We need the pressure that brings the band gap of MgGa2SiO6 (P-6m2) to 0.74 eV, within 0.01 eV. Runs are made with PBE in Quantum ESPRESSO. The calculations cover 0, 1.5, 3 and 4.5 GPa. No other settings are available.

The first run is at 0 GPa. It gives 0.56 eV. The first run used a setting at the end of the range. Its result was too low. Only settings on one side remain. The next run uses 3 GPa. It gives 0.73 eV. This falls within the tolerance, and the search is done.